At what pressure does BaTiO3 (P4mm) reach a lattice parameter c of 4.04 Å, within 0.01 Å? I addressed this with a series of SCAN calculations in GPAW. Calculations can be carried out only at the following settings: 0, 2, 4 and 8 GPa.

My first run used 4 GPa and gave a value of 4.02 Å. The value obtained so far was too low. Since pressure usually shortens the lattice parameters, I chose 0 GPa as the next setting, which gave 4.14 Å. Since the results at 0 GPa and 4 GPa bracket the target, I chose 2 GPa, which lies between them. It gave 4.04 Å. The result agrees with the target within the tolerance, and the search was complete after three runs.

All runs described above are collected below in the order in which they were made.

| pressure (GPa) | c (Å) |
|---|---|
| 4 | 4.02 |
| 0 | 4.14 |
| 2 | 4.04 |